This study addressed the share of Al replaced by Sc required for a mean nearest-neighbour distance of 1.930 Å in AlN (wurtzite), within 0.004 Å. The mean nearest-neighbour distance was calculated with PET-OMAD-S using UPET. Only the settings 0, 33.3, 50, 83.3 and 100 % were available for the calculations.

At 100 %, the initial run resulted in 2.131 Å. An extreme setting was used first, and its result was too high. This left settings on one side only. Of these, 83.3 % was calculated next, with a result of 2.049 Å.

A straight line through the last two runs reached the target at about 59 %. The nearest available setting, 50 %, gave 1.943 Å. The previous step moved toward the target without reaching it. A run further along, at 33.3 %, yielded 1.923 Å. Although the target of 1.930 Å lay between the results for the neighbouring settings 33.3 % and 50 %, neither was within the tolerance, and the search therefore found no suitable setting. The best result was 1.923 Å, for 33.3 %. Interpolating linearly between the two gave an estimate of about 39 %.